**Finding a wanted density among crystals of space group Pmm2**

I used r2SCAN in VASP 6.6.1 to find which of 11 crystals of space group Pmm2 reaches a density of 5.354 g/cm³. The tolerance was 0.060 g/cm³, and each run covered one candidate.

The candidates and their known mean atomic mass:

```
candidate  mean atomic mass (u)
Ga3BAs4                   64.96
Ga3InAs4                  77.96
TiAl3                     32.20
GaAl3N4                   25.84
InB3As4                   55.87
GaAl3As4                  56.29
In4Sb3As                 112.44
Ga4As3P                   66.83
Ga4SbP3                   61.70
GaIn3P4                   67.26
Al3InN4                   31.47
```

I went by a trend seen in earlier results for crystals of space group Pmm2. Those with a higher mean atomic mass mostly have a higher density.

The search began with GaAl3N4. That gives 4.025 g/cm³. The value is too low. Next came GaIn3P4, with a higher mean atomic mass of 67.26 u. That gives 4.598 g/cm³. The result is below the target. I moved to a crystal with a higher mean atomic mass, Ga3InAs4 with 77.96 u. It comes out at 5.372 g/cm³. So this is the crystal that meets 5.354 g/cm³.